The question here is which biaxial strain in the plane normal to [001] brings the pressure of KI (rock salt) to -0.18 GPa, within 0.03 GPa. I ran PBE in the unnamed plane-wave code to find it. The available runs cover -3, -2.5, -2, -1.5, -1, -0.5, +1, +1.5, +2, +2.5 and +3 % and nothing in between.

My first calculation is at -1.5 %. It gives 0.30 GPa. With the value too high, I used what is known from physics: stretching a crystal lowers the pressure in it. That pointed me to +2 %, and the run gave -0.31 GPa. The runs at -1.5 % and +2 % bracket the target. Next is +1 %, between the two: -0.17 GPa. That is within the tolerance, so I ended the search here after three runs.

The table below gives every run, in the order in which I ran them.

| strain (%) | pressure (GPa) |
|---|---|
| -1.5 | 0.30 |
| 2 | -0.31 |
| 1 | -0.17 |